**Films that contain lithium: looking for a chosen ionisation energy**

Using PBE in CP2K 2026.2, we go through 13 films that contain lithium one by one, looking for an ionisation energy of 5.645 eV within 0.100 eV. Before these calculations, all structures were relaxed with PBEsol.

For each candidate, the band gap from earlier calculations is as follows.

| candidate | crystal structure | film | band gap (eV) |
|---|---|---|---|
| Li2ScInO4(100) | I-4m2 | 4.2 Å | 2.49 |
| NaLiCl2(110) | P4/mmm | 8.1 Å | 5.41 |
| LiMgN(001) | Pnma | 7.5 Å | 0.18 |
| BaLiTeF(100) | P4/nmm | 4.5 Å | 2.16 |
| Li2NbBiO6(11-20) | R-3 | 7.8 Å | 1.05 |
| NaLiAl2O4(010) | C2/m | 5.7 Å | 3.58 |
| LiScTe4(001) | P2_1/c | 3.5 Å | 0.15 |
| Li2BrCl(11-20) | P3m1 | 16.0 Å | 5.21 |
| LiGaO2(11-20) | R-3m | 4.4 Å | 2.03 |
| LiGeBO4(100) | I-4 | 6.8 Å | 2.48 |
| LiNbO3(0001) | R-3 | 9.4 Å | 4.05 |
| Li2HfO3(010) | C2/c | 8.9 Å | 3.30 |
| CaLi2GeO4(100) | I-42m | 7.7 Å | 3.44 |

Past results for films that contain lithium point the way: a larger band gap has mostly come with a higher ionisation energy, and the choice follows from that.

1. Our first calculation is for CaLi2GeO4(100) and gives 7.000 eV.
2. The value lies above the target, and LiGaO2(11-20), whose band gap of 2.03 eV is smaller, is tried next. The result is 5.487 eV.
3. Drawing a straight line through the last two points, the target should sit at a band gap near 2.18 eV. The closest remaining candidate is BaLiTeF(100) at 2.16 eV, which gives 4.765 eV.
4. This time the rule of thumb did not hold: BaLiTeF(100) took us further from the target. So the band gap is not all that matters here. The search goes on. Since the result is too low, Li2HfO3(010) is chosen next for its larger band gap of 3.30 eV. Its calculated value is 5.598 eV.

That fits the target of 5.645 eV, so this crystal is the answer.